# Log: screening crystals that contain niobium by maximum zone-centre phonon frequency without LO shift

Using SevenNet-l3i5 in SevenNet, I compute the maximum zone-centre phonon frequency without LO shift of one candidate after another among 11 crystals that contain niobium until one is at 314.13 cm⁻¹ to within 10.00 cm⁻¹. The table below gives the mean atomic mass of each candidate, which I already had.

| candidate | structure | mean atomic mass (u) |
|---|---|---|
| Ta3NbC4 | Pm-3m | 85 |
| Cs3Ta2NbO9 | P-3m1 | 67 |
| TiNbAl4 | Amm2 | 41 |
| Ta2Nb2CrN5 | C2/m | 67 |
| Ta2NbPSe10 | Pmm2 | 91 |
| HfTi2NbO8 | Cmmm | 41 |
| TaNbSiC | R3m | 78 |
| ZrNbPb2O6 | Pmm2 | 69 |
| Li5NbO5 | C2/m | 19 |
| ZrNb2Pb3O9 | Pm | 70 |
| Ca4Nb2O9 | P-3m1 | 33 |

Among crystals that contain niobium, a higher mean atomic mass has mostly gone with a lower maximum zone-centre phonon frequency without LO shift in earlier results, so I let that guide the choice.

For TiNbAl4, the first candidate, the result is 343.29 cm⁻¹. Too high. I moved to Cs3Ta2NbO9, whose mean atomic mass is higher (67 u), and got 699.18 cm⁻¹. With Cs3Ta2NbO9 the result got further from the target, so the mean atomic mass alone does not decide it. To bring the value down I chose Ta2NbPSe10, whose mean atomic mass of 91 u is higher. Its result is 309.40 cm⁻¹. Good enough: this crystal meets the target, and it took three runs.